Which of 15 crystals that contain gallium has an effective hole mass of 2.155 mₑ, within 0.100 mₑ? Candidates were calculated one at a time with r2SCAN+rVV10 in VASP. The structures used here came from an earlier relaxation with PBE.

The table below lists the band gap of each candidate, taken from earlier calculations.

| candidate | band gap (eV) |
|---|---|
| LuAlGa2S6 (R3) | 1.421 |
| AlGa3InAs5 (R3m) | 0.413 |
| YAlGa2N4 (Pm) | 1.964 |
| AlGaInN3 (Cm) | 1.526 |
| Y2GaN3 (P3m1) | 0.816 |
| Al4Ga3As7 (R3m) | 1.213 |
| AlGa4N5 (R3m) | 2.249 |
| Ga8As3P5 (Pm) | 1.265 |
| AlGaInP3 (P3m1) | 1.360 |
| AlGa3InP5 (R3m) | 1.496 |
| AlGa3P4 (R3m) | 1.762 |
| Na2AlGaSi4O12 (C2) | 5.319 |
| Ga2InN3 (Imm2) | 0.879 |
| ScAlGa2N4 (Pm) | 2.995 |
| AlGa4As5 (R3m) | 0.792 |

Previous results for crystals that contain gallium indicated that the effective hole mass mostly rose with the band gap, those with a larger band gap having a larger effective hole mass. The search followed this. The calculation for AlGa4As5, taken first, gave 0.115 mₑ. This was too low, so a crystal with a larger band gap came next: AlGa4N5, whose band gap was 2.249 eV. It gave 0.448 mₑ. Too low, so the search moved to a larger band gap, choosing ScAlGa2N4 at 2.995 eV. It gave 2.157 mₑ. That result was within the tolerance, and the search among the crystals ended with this one.